Calculations with HSE06@PBE, performed in GPAW, were used to establish at which pressure the band gap of LuAl2BiO6 (P4/mmm) came to 4.48 eV within a tolerance of 0.01 eV. These calculations were performed on structures relaxed in advance with PBE. Only the settings 0, 2.5, 5, 7.5 and 10 GPa were accessible to the calculations.

The search began at 0 GPa, where the result was 4.27 eV. Because the opening run sat at an extreme of the range and its result fell short of the target, the search continued from the one side left open. Setting 2.5 GPa was tried next and yielded 4.35 eV. A straight line through the last two results reached the target at about 6.6 GPa. The nearest available setting was 7.5 GPa, which gave 4.48 eV. As this was within the tolerance, the search stopped at that point.